# Ti4CN3 (Cmmm): setting density by biaxial strain in the (010) plane

At which biaxial strain in the (010) plane does Ti4CN3 (Cmmm) reach a density of 5.105 g/cm³, within 0.009 g/cm³? Runs with PET-OMat-S in UPET 0.3.1 answer this. The grid of settings is fixed at -0.8, 0, +0.8 and +1.6 %, so every run has to use one of these.

The starting run, at 0 %, yields 5.221 g/cm³. As stretching a crystal usually lowers its density, a value that is too high calls for a step toward +0.8 %. That run gives 5.159 g/cm³. Straight-line estimate: +1.50 %. Next run at +1.6 %, the nearest available, returns 5.099 g/cm³. Close enough to the target of 5.105 g/cm³. Search finished.